It was to be found which of 11 crystals of space group P6/mmm that contain tin reaches a density of states near the Fermi level of 0.58 states/eV per atom, within 0.01 states/eV per atom. For this, the candidates were calculated one at a time with PBEsol, using VASP 6.6.1. For each candidate the volume per atom was known beforehand from earlier calculations, as shown in the following table.

```
candidate  volume per atom (Å³)
CoSn                       16.4
NiSn                       16.8
IrSn                       19.6
In2Ni3Sn                   16.7
CuSn                       18.8
Sn                         26.9
FeSn                       17.1
SrSn2                      31.9
BaSn5                      28.9
Hf4Sn3                     21.4
Ni3Sn2Sb                   16.9
```

Among crystals of space group P6/mmm that contain tin, earlier results indicate that the density of states near the Fermi level is mostly lower where the volume per atom is larger. This served as a guide in the search.

The first candidate taken was FeSn, and its density of states near the Fermi level came out as 0.89 states/eV per atom. To bring the result down, Sn was taken next, as its volume per atom of 26.9 Å³ is larger. It gave 0.49 states/eV per atom. Too low, so the search moved to a smaller volume per atom, choosing Hf4Sn3 at 21.4 Å³. It gave 0.57 states/eV per atom. The tolerance is met, so this is the crystal that was being looked for.